The task is to find one of 11 crystals with the zinc-blende structure whose lattice parameter a is 5.78 Å, within 0.06 Å. The lattice parameter a is obtained from calculations with optPBE-vdW in VASP 6.6.1, made for a single candidate at a time.

The mean atomic mass is already known for every candidate and is listed in the table below.

| candidate | mean atomic mass (u) |
|---|---|
| SiC | 20.0 |
| HgTe | 164.1 |
| GaAs | 72.3 |
| GaP | 50.3 |
| BAs | 42.9 |
| HgS | 116.3 |
| InP | 72.9 |
| HgSe | 139.8 |
| GaSb | 95.7 |
| BeTe | 68.3 |
| GaF | 44.4 |

For crystals with the zinc-blende structure, earlier results suggest a simple guide: a higher mean atomic mass usually comes with a larger lattice parameter a. The choice of candidates follows this rule.

1. For the first candidate, InP, the lattice parameter a is found to be 5.98 Å.
2. This is too high, so a crystal with a lower mean atomic mass comes next: GaP, whose mean atomic mass is 50.3 u. It gives 5.52 Å.
3. Taking the last two results as lying on a straight line, one expects the target near a mean atomic mass of 63.1 u. We therefore calculate BeTe, whose mean atomic mass of 68.3 u is the closest left, and obtain 5.69 Å.
4. A straight line through the last two results puts the target at a mean atomic mass of about 77.8 u. Of the candidates left, GaAs comes nearest, with 72.3 u, and it gives 5.78 Å.

This is the crystal that was sought, and the search ends here.